We determine the share of O replaced by S at which BeO (P4_2/mnm) has a density of 2.93 g/cm³. The tolerance is 0.03 g/cm³. Calculations use HSE06 as implemented in VASP. Calculations are available only at 0, 25, 87.5 and 100 %.

The initial setting is 87.5 %. It yields 2.35 g/cm³.

The first value is too low. To learn which way to move, we run at 0 %. This gives 2.93 g/cm³.

This agrees with the target within the tolerance, and the search ends.